This page records a search for the pressure that gives Si3N4 (I-43d) a lattice parameter a of 6.460 Å, within 0.005 Å. All runs were made with MACE-MPA-0 in MACE. Runs may be carried out at 0, 3, 6 and 12 GPa, and at no other settings.

The first run is made at 12 GPa, and 6.395 Å is obtained. Because pressure usually shortens the lattice parameters, a value that is too low indicates on which side the next setting should lie. The setting 3 GPa was taken and yielded 6.463 Å. Since the tolerance is satisfied, the search stops at this point, after two runs.